The aim is to find the pressure at which CuS (P4_2/mmc) has a mean nearest-neighbour distance of 2.2427 Å (tolerance 0.0050 Å). Calculations were run with PET-MAD-S 1.6 in UPET. The available settings are limited to 0, 5, 10 and 20 GPa.

The first run, at 0 GPa, gives 2.2801 Å. The current value is too high, and pressure usually brings the atoms closer together. The search therefore continued with 5 GPa, which produced 2.2429 Å. That lies close enough to 2.2427 Å, and the search stops after two runs.